The density of Cs2TiCu2Se4 (P4_2/mcm) was to be brought to 5.13 g/cm³, within 0.01 g/cm³, by choosing the biaxial strain in the (001) plane. Each run used PET-MAD-S 1.6 in UPET. Runs were possible only at -3, -2, -1 and 0 %.

Run 1 was made at 0 % and gave 5.08 g/cm³. The value so far was too low. Since stretching a crystal usually lowers its density, the next run used −1 %, which gave 5.13 g/cm³. The tolerance was met at this point, and the search for 5.13 g/cm³ was complete.